At which pressure does the product of resistivity and mean free path of In2Ag (I4/mcm) come to 9.308 ×10⁻¹⁶ Ω m², within 0.009 ×10⁻¹⁶ Ω m²? Runs with PBEsol in VASP were made to find out. The set of settings was fixed in advance at 0, 1, 2 and 4 GPa, so runs could be made at these values only.

At 0 GPa, the first run gave 9.324 ×10⁻¹⁶ Ω m². With the first run already at the end of the available settings and its result too high, only one side was left to search. The run at 1 GPa followed and gave 9.302 ×10⁻¹⁶ Ω m².

This was close enough to 9.308 ×10⁻¹⁶ Ω m², and the search was closed after two runs. Interpolating between the runs gave about 0.73 GPa for exactly 9.308 ×10⁻¹⁶ Ω m².